### CaF2 (fluorite): the pressure that gives the wanted mean nearest-neighbour distance

At which pressure does the mean nearest-neighbour distance of CaF2 (fluorite) come to 2.35 Å, within 0.01 Å? This is determined with PET-OMat-S in UPET 0.3.1. Calculations are available for 0, 2, 4 and 8 GPa only.

The search is started at 8 GPa, which gives 2.32 Å. It is known that pressure usually brings the atoms closer together. As the current value is too low, 2 GPa is run next and gives 2.37 Å. Linear estimation from the last two results gives about 4.4 GPa. At 4 GPa, the nearest setting available, 2.35 Å is obtained. The target of 2.35 Å is met within the tolerance, and the search is stopped.